At which share of B replaced by Al does the volume per atom of BAs (zinc blende) reach 23.863 Å³, within 0.500 Å³? We answer this with PBE calculations in VASP 6.6.1. The available settings are 0, 25, 50, 75 and 100 %. No other settings can be run.

At 0 %, the first run gives 13.967 Å³.

After a first run at the end of the range that came out too low, only one direction is left. 50 % gives 18.537 Å³.

Still short of the target. We go on to 75 %, which gives 20.957 Å³.

The value moved toward the target but stopped short. At 100 %, further on, it is 23.552 Å³.

The value is close enough. The search ends after four runs.